Matching a target band gap within a set of crystals of space group P3m1

We search 11 crystals of space group P3m1 for a crystal with a band gap of 1.303 eV, accepting deviations up to 0.050 eV. Each candidate is calculated separately with LDA in GPAW 26.7.0. All calculations start from crystal structures that had been relaxed beforehand with PBE. The table below gives the known mean atomic mass of all candidates.

| candidate | mean atomic mass (u) |
|---|---|
| ZnSiBi2 | 128 |
| Zn3Se2S | 64 |
| Cd2SeS | 84 |
| GaInP2 | 62 |
| GaInSb2 | 107 |
| GaInAs2 | 84 |
| Al3As2P | 44 |
| GeSn3C2 | 75 |
| YAlGaN3 | 38 |
| AlGaIn2N4 | 48 |
| ScAlGa2N4 | 33 |

The choice of candidate follows a trend seen in earlier results for crystals of space group P3m1: where the mean atomic mass is higher, the band gap is mostly smaller.

The search starts with Cd2SeS, whose band gap is calculated to be 0.441 eV.

Because the last result is too low, we move to AlGaIn2N4, whose mean atomic mass of 48 u is lower. The calculation yields 0.411 eV.

Contrary to the guiding rule, AlGaIn2N4 moved the result away from the target, indicating that more than the mean atomic mass is involved. We continue with the remaining candidates. To raise the value toward the target, a crystal with a lower mean atomic mass is chosen next: ScAlGa2N4, at 33 u, which gives 2.425 eV.

Since the result lies above the target, we turn to a crystal with a higher mean atomic mass, namely Al3As2P at 44 u. It gives 1.297 eV.

This lies within the tolerance around the target of 1.303 eV, so this crystal is the one sought, found after four runs.